The aim is a formation energy of -0.5195 eV/atom, within 0.0600 eV/atom, among 14 crystals of space group C2/m. Each candidate gets its own PET-OMat-S+D3(BJ) calculation in UPET. For guidance, the table gives the known mean atomic mass of every candidate.

| candidate | mean atomic mass (u) |
|---|---|
| RbKLa2S4 | 66.33 |
| PtSnS4 | 73.67 |
| MgCdI4 | 107.39 |
| HfSn2Se6 | 98.86 |
| Bi6Te7Se2 | 153.67 |
| YSc6InN8 | 36.59 |
| YAlInN3 | 45.45 |
| In2IBr | 109.11 |
| Sc3GaN4 | 32.58 |
| Sb2TeSeS | 96.43 |
| GeSn2Se6 | 87.10 |
| InBiSe3 | 112.14 |
| BiSb3Te6 | 133.99 |
| Zr3Se2S4 | 62.21 |

Guiding the choice: in earlier results for crystals of space group C2/m, those with a higher mean atomic mass mostly had a higher formation energy. Starting with Sb2TeSeS, the result is -0.2592 eV/atom. Too high. Next is GeSn2Se6, which has a lower mean atomic mass (87.10 u), giving -0.2960 eV/atom. With the value too high, PtSnS4 comes next for its lower mean atomic mass of 73.67 u, and it gives -0.5104 eV/atom. Found it. This crystal meets the tolerance after three runs.